## Setting the minimum direct gap of Sb4Se3S3 (single layer) by biaxial strain in its plane

We want the biaxial strain in its plane at which Sb4Se3S3 (single layer) has a minimum direct gap of 1.27 eV, give or take 0.01 eV. I used r2SCAN in VASP to find it. Any run would have to use one of 0, +1, +2 and +4 %.

I started at 0 %. That gives 1.50 eV. My first run sat at the very end of the available settings. Its value came out too high. So the search can only move in one direction. I ran +2 % next. The result is 1.42 eV. The change went the right way but fell short. Going on to +4 % gives 1.27 eV. That result meets the target within the tolerance. No further runs are needed.